Control of the band gap of TiO2 (I4_1/amd) by way of the biaxial strain in the (001) plane

The task is to determine the biaxial strain in the (001) plane that brings the band gap of TiO2 (I4_1/amd) to 5.100 eV ± 0.030 eV, by calculations with r2SCAN0 in the unnamed plane-wave code. Relaxation of the structures was done separately, with PBEsol, before the present calculations. Results can be obtained at -3, -1.5, 0, +1.5 and +3 %, but not at intermediate settings.

The search begins at 0 %, which gives 4.708 eV. This is too low, and one run does not show which direction to take. A second run at -1.5 % gives 4.900 eV.

By a linear estimate from the two most recent runs, the target lies at about -3.1 %. At -3 %, the nearest available setting, the result is 5.111 eV. The search ends here, after three runs. The result is within the tolerance.

The runs described above are listed below in the order in which they were made.

```json
[
  {"strain (%)": 0, "band gap (eV)": 4.708},
  {"strain (%)": -1.5, "band gap (eV)": 4.900},
  {"strain (%)": -3, "band gap (eV)": 5.111}
]
```